Searching crystals that contain ruthenium for a set density of states near the Fermi level

We searched 12 crystals that contain ruthenium for a density of states near the Fermi level of 0.29 states/eV per atom within 0.03 states/eV per atom, running r2SCAN in the unnamed plane-wave code on one candidate at a time. Structural relaxation had been done separately, with PBEsol.

The mean atomic mass was already known for each candidate and is listed below.

```json
[
  {"candidate": "CaRuO3", "structure": "cubic perovskite", "mean atomic mass (u)": 37.83},
  {"candidate": "BaRuO3", "structure": "cubic perovskite", "mean atomic mass (u)": 57.28},
  {"candidate": "Ni3RuSi3Ge", "structure": "Pm", "mean atomic mass (u)": 54.25},
  {"candidate": "GaRu6Sn", "structure": "P-6m2", "mean atomic mass (u)": 99.36},
  {"candidate": "CuAgRu", "structure": "P3m1", "mean atomic mass (u)": 90.83},
  {"candidate": "Co8PdRu", "structure": "P2/m", "mean atomic mass (u)": 67.90},
  {"candidate": "YRu2Si2", "structure": "I4/mmm", "mean atomic mass (u)": 69.44},
  {"candidate": "RuPbO3", "structure": "cubic perovskite", "mean atomic mass (u)": 71.25},
  {"candidate": "CrRu3Si4", "structure": "R3", "mean atomic mass (u)": 58.44},
  {"candidate": "Al5Cu3Ru2", "structure": "C2/m", "mean atomic mass (u)": 52.77},
  {"candidate": "SrRuO3", "structure": "cubic perovskite", "mean atomic mass (u)": 47.34},
  {"candidate": "Al4NiIr2Ru", "structure": "R-3m", "mean atomic mass (u)": 81.52}
]
```

The choice was guided by earlier results for crystals that contain ruthenium: a higher mean atomic mass mostly went with a higher density of states near the Fermi level.

We started with SrRuO3, which gave 0.23 states/eV per atom.

Since the result was too low, we chose Ni3RuSi3Ge, with a higher mean atomic mass of 54.25 u. It gave 0.22 states/eV per atom.

Contrary to the rule of thumb, Ni3RuSi3Ge took the result further from the target. The mean atomic mass alone did not decide the outcome, and we continued. Since the result was too low, we chose CrRu3Si4, with a higher mean atomic mass of 58.44 u. It gave 0.31 states/eV per atom.

This crystal was the one sought, which ended the search.